# Searching among crystals of four elements for a crystal with a chosen mean nearest-neighbour distance

Which of 13 crystals of four elements reaches a mean nearest-neighbour distance of 2.45 Å, within 0.04 Å? To answer this, the mean nearest-neighbour distance is computed with SevenNet-0 in SevenNet for one candidate at a time. The table below gives the mean atomic mass of each candidate, which is available before the search begins.

\begin{tabular}{lrr}
\hline
candidate & structure & mean atomic mass (u) \\
\hline
CsRbPb2Br6 & P4/mmm & 111.2 \\
ScNbPb2O6 & P4/mmm & 64.8 \\
PtIrSiGe & Pm & 122.0 \\
K2Na3CuSb2 & R3m & 56.8 \\
SrHf2SnO6 & P4/mmm & 65.9 \\
BaSrTa2O6 & Fm-3m & 68.3 \\
NaLiAl2O4 & C222\_1 & 18.5 \\
Ba2NbAlO6 & Fm-3m & 49.1 \\
Al3AuAs2Se2 & P-4m2 & 73.2 \\
Ti4WCN4 & Imm2 & 44.3 \\
NaLaHf2O6 & Amm2 & 61.5 \\
Sr3LaTa3O12 & R3m & 59.8 \\
Na3Y3Se2S4 & P-1 & 51.8 \\
\hline
\end{tabular}

The choice is guided by earlier results for crystals of four elements, where the mean nearest-neighbour distance is mostly larger when the mean atomic mass is higher.

The first candidate is ScNbPb2O6, whose mean nearest-neighbour distance comes out as 2.17 Å.

Since the result lies below the target, a crystal with a higher mean atomic mass is taken next: Al3AuAs2Se2, at 73.2 u, which gives 2.49 Å.

This crystal satisfies the target within the tolerance, which ends the search after two runs.